For HfMoN2 (P-6m2), the shear strain between [11-20] and [0001] is varied until the mean nearest-neighbour distance comes to 2.203 Å within 0.001 Å. Runs use MACE with MACE-MPA-0. Runs are possible only at 0, +0.75, +1.5 and +2.25 %.

The first run, at 0 %, gives 2.224 Å. The first run used an end of the available range and gave a value above the target. Only settings on one side remain, so +1.5 % is run next. It gives 2.210 Å. The linear estimate from the last two runs is about +2.25 %. The next run uses the nearest available setting, +2.25 %, and gives 2.203 Å. That is close enough to 2.203 Å, and no further runs are made.

The following table gives every run in order of execution.

```
strain (%)  mean nearest-neighbour distance (Å)
0                                         2.224
1.5                                       2.210
2.25                                      2.203
```